The biaxial strain in the (0001) plane is varied until the density of GaN (wurtzite), calculated with PBEsol in Quantum ESPRESSO, lies within 0.010 g/cm³ of 6.326 g/cm³. The choice is limited to -2.25, -1.5, -0.75 and 0 %, since runs are possible only there.

At 0 %, the first run gives 6.112 g/cm³. -1.5 % comes next and gives 6.252 g/cm³. It was chosen because the value so far is too low and stretching a crystal usually lowers its density. Through the last two results, a straight line meets the target at about -2.29 %, so the next run is at -2.25 %. It gives 6.324 g/cm³. The result is within the tolerance, and no further run is needed.

Below, each run appears in the order in which it was made.

| strain (%) | density (g/cm³) |
|---|---|
| 0 | 6.112 |
| -1.5 | 6.252 |
| -2.25 | 6.324 |